We look for the pressure that brings the elastic constant C12 of Nb (bcc) to 142 GPa, allowing a deviation of 1 GPa. The runs are PET-OMAD-S calculations carried out in UPET. Here the available settings are 0, 1.5, 3 and 6 GPa, and results exist for no others.

The first run, at 3 GPa, gives 132 GPa. This is too low, and with a single run it is not clear which way to go, so a second run is made at 1.5 GPa. It gives 127 GPa. A linear estimate based on the last two runs gives about 6.0 GPa. The nearest possible setting, 6 GPa, yields 141 GPa. That is close enough to the target, and the search is complete after three runs.

In order of execution, the runs just described are summarised below.

| pressure (GPa) | C12 (GPa) |
|---|---|
| 3 | 132 |
| 1.5 | 127 |
| 6 | 141 |